Question: at which strain along [010] under uniaxial stress does the minimum direct gap of MgSO4 (Cmcm) reach 5.71 eV, within 0.01 eV? We answer this with PBEsol calculations in Quantum ESPRESSO. Only the settings 0, +0.8, +1.6 and +2.4 % are available for runs.

The search begins at 0 %, with a result of 5.76 eV. Run one sat at the edge of the available settings. The value it gave was too high. So the search can only move one way from here. Next up is +0.8 %, which gives 5.74 eV. Not far enough yet. Continuing in the same direction, we try +2.4 %. This gives 5.68 eV. The last two runs suggest, by a straight line, a setting of about +1.60 %. The closest we can use is +1.6 %. It gives 5.71 eV. The result falls within the tolerance. The search is done, with four runs in total.

The table below lists every run described above, in the order it was made.

| strain (%) | minimum direct gap (eV) |
|---|---|
| 0 | 5.76 |
| 0.8 | 5.74 |
| 2.4 | 5.68 |
| 1.6 | 5.71 |